### Dependence of the minimum direct gap of Y4SiO8 (C2/m) on pressure

At what pressure does the minimum direct gap of Y4SiO8 (C2/m) come to 5.439 eV, within 0.008 eV? Calculations with HSE06@PBE in GPAW answer this. The crystal structures were relaxed beforehand with r2SCAN. The runs are restricted to 0, 1.5, 3 and 6 GPa.

At 0 GPa the result is 5.282 eV.

A value below the target at the outermost setting leaves settings on one side only. The next, 1.5 GPa, yields 5.325 eV.

By a straight line through the two latest runs, the target lies at about 5.5 GPa, so 6 GPa is next, giving 5.442 eV.

The target of 5.439 eV is thus met within the tolerance.